# LuMn6Sn6 (P6/mmm): maximum atomic spin moment against biaxial strain in the (0001) plane

Search over biaxial strain in the (0001) plane for LuMn6Sn6 (P6/mmm). Goal: maximum atomic spin moment = 2.323 μB within 0.005 μB. Runs: WC, SIESTA. Crystal structures were relaxed with PBE before these calculations. Runs are available only at -1, 0, +1 and +2 %.

Start at +2 %. Result: 2.424 μB. Result of the first run is above the target. That run already sat at the limit of the range, so the search can only move one way. +1 % gives 2.372 μB.

From a linear fit to the last two runs, target near +0.1 %. Closest setting 0 % gives 2.338 μB. Still short of the target. Further on at -1 % gives 2.312 μB. Between -1 % and 0 %, which are neighbours among the available settings, the result passes 2.323 μB, but neither run is within tolerance. Best available: -1 %, 2.312 μB. Estimated crossing by linear interpolation: about -0.6 %.